**Candidate search for a given density among crystals that contain hydrogen**

Target: a density of 2.0 g/cm³, within 0.2 g/cm³, among 10 crystals that contain hydrogen. Candidates are calculated one at a time with PBE in GPAW.

Candidates, with mean atomic mass as already known:

| candidate | structure | mean atomic mass (u) |
|---|---|---|
| MnH4Cl2O2 | C2/m | 18 |
| SrCaMg2H8 | P-3m1 | 15 |
| FePb2H6 | Fm-3m | 53 |
| BaHfH6 | R-3m | 40 |
| VGeH | P-6m2 | 42 |
| Na4H3F | P4/mmm | 14 |
| GaSnPbH | P3m1 | 99 |
| Cs4TaBiH12 | P-3m1 | 52 |
| V2H | C2/m | 34 |
| Li2SbH2Cl | Pm | 29 |

The choice relies on earlier results for crystals that contain hydrogen: where the mean atomic mass is higher, the density is mostly higher.

Candidate 1, V2H: density 5.9 g/cm³. Above target. Na4H3F, whose mean atomic mass is lower at 14 u, gives 1.7 g/cm³. From a straight line through the last two points, the target corresponds to a mean atomic mass of about 15 u. SrCaMg2H8, at 15 u, comes nearest among those left and yields 1.5 g/cm³. For SrCaMg2H8 the result moved the wrong way. This shows that mean atomic mass alone does not determine the outcome. The search continues. To raise the result, we look for a crystal with a higher mean atomic mass. MnH4Cl2O2, at 18 u, gives 2.1 g/cm³. This crystal satisfies the search for 2.0 g/cm³. Total: four runs.